To establish the biaxial strain in the (111) plane that gives RbZnF3 (cubic perovskite) a static permittivity of 9.76, within 0.04, a series of PBE calculations is run in the unnamed code. Calculations are available only at 0, +0.5, +1 and +1.5 %.

At +1 %, the starting point, the calculation gives 10.02. The value lies above the target, but with only one point the direction in which to proceed is undetermined. A run at +1.5 % gives 10.35.

The last two results, joined by a straight line, point to about +0.61 %. The nearest available setting is used, at +0.5 %, and gives 9.73. This is within the tolerance of the target, and the search ends here.